Using SevenNet 0.13.0 with SevenNet-0, candidates from 11 crystals that contain nickel are calculated one by one until the maximum zone-centre phonon frequency without LO shift matches 334.11 cm⁻¹ within 8.00 cm⁻¹. For each candidate, the mean nearest-neighbour distance was obtained in earlier calculations. The values are collected here.

```
candidate        structure  mean nearest-neighbour distance (Å)
Co2Ni2SiGe            P3m1                               2.3547
BeFeNi2             P4/mmm                               2.3438
Fe2Co3Ni                Cm                               2.3916
NiPt3S4               Pmmm                               2.2840
NiCu2PbS4              I-4                               2.2979
Ni8Si7Ge                Pm                               2.2991
Fe2NiPt3              P2/m                               2.5766
Co2Ni3Pd3Ge8            Pm                               2.4170
Al4CoNiPt2              Pm                               2.4845
FeNiPtIr              P2/m                               2.6164
TaNiSi        half-Heusler                               2.4388
```

For crystals that contain nickel, the mean nearest-neighbour distance and the maximum zone-centre phonon frequency without LO shift mostly move in opposite directions in earlier results, with a larger mean nearest-neighbour distance going with a lower maximum zone-centre phonon frequency without LO shift. The choice below follows this.

As a first candidate, NiPt3S4 gives 411.95 cm⁻¹.

With the value above the target, Fe2Co3Ni is chosen for its larger mean nearest-neighbour distance of 2.3916 Å. It yields 254.74 cm⁻¹.

The last two results, joined by a straight line, point to a mean nearest-neighbour distance of about 2.3373 Å. Of those left, BeFeNi2 with 2.3438 Å is nearest. It yields 513.76 cm⁻¹.

A straight line through the last two results puts the target at a mean nearest-neighbour distance of about 2.3770 Å. Among the candidates left, Co2Ni2SiGe comes nearest (2.3547 Å), and it gives 334.78 cm⁻¹.

The search among the candidates therefore ends with this crystal, whose result lies within the tolerance.